# Reaching a target electron affinity in SiC (zinc blende) by adjusting the thickness of a hydrogen-capped film with (110) faces

The target is an electron affinity of 3.448 eV for SiC (zinc blende), with a tolerance of 0.030 eV. Runs with LDA in SIESTA are made at different values of the thickness of a hydrogen-capped film with (110) faces until it is met. Before these calculations, all structures had been relaxed with PBE. Runs can be carried out at 6.2, 9.3, 12.4 and 15.5 Å, and at no other setting.

The search begins at 6.2 Å, which yields 2.867 eV.

The first run used an extreme setting, and its value was too low. Only settings on one side therefore remain. The next run uses 12.4 Å. It gives 3.433 eV.

This lies within the tolerance of the target, and the search ends.